Question: what biaxial strain in the (111) plane gives MnAu (CsCl type) an in-plane stress of 3.15 GPa, within 0.50 GPa? Runs at several settings with SevenNet-l3i5 in SevenNet answer it. The calculations are limited to -3, -1.5, +1.5 and +3 %, and no other settings are possible.

A first calculation at -1.5 % gives -2.65 GPa. The value so far is too low. Since more stretching needs more tensile stress, the next setting should lie on the side that corrects this, so the next run uses +1.5 %. It gives 2.85 GPa. That is close enough to the target 3.15 GPa, and the search ends after two runs.